## Selecting among crystals of two elements by volume per atom

Calculations with VASP at the PBE level are applied to 9 crystals of two elements, one at a time, to find a crystal whose volume per atom is 10.3 Å³ within 0.6 Å³.

The following table records the mean atomic mass, already known for every candidate.

| candidate | structure | mean atomic mass (u) |
|---|---|---|
| Na6Hf | Fm-3m | 45 |
| BeGa3 | Cu3Au type | 55 |
| Si8O15 | Pmm2 | 20 |
| Be6S | R-3 | 12 |
| Si3Cl2 | P3m1 | 31 |
| Ti2Ga3 | Pm-3m | 61 |
| DyBe | P4_2mc | 86 |
| RbH2 | P1 | 29 |
| GeSe | Pnma | 76 |

Among crystals of two elements, earlier results indicate that a higher mean atomic mass mostly goes together with a larger volume per atom, which served as a guide in selecting the next candidate. The first candidate is GeSe, whose volume per atom comes out as 24.6 Å³. Too high a result leads next to Si3Cl2, whose mean atomic mass of 31 u is lower, and the calculation gives 25.5 Å³. That Si3Cl2 moves the result away from the target shows the limits of the rule of thumb, since the mean atomic mass is not all that counts. Because the last value is too high, Be6S is chosen next for its lower mean atomic mass of 12 u, yielding 10.4 Å³. This crystal is therefore the one that was sought, and the search ended there.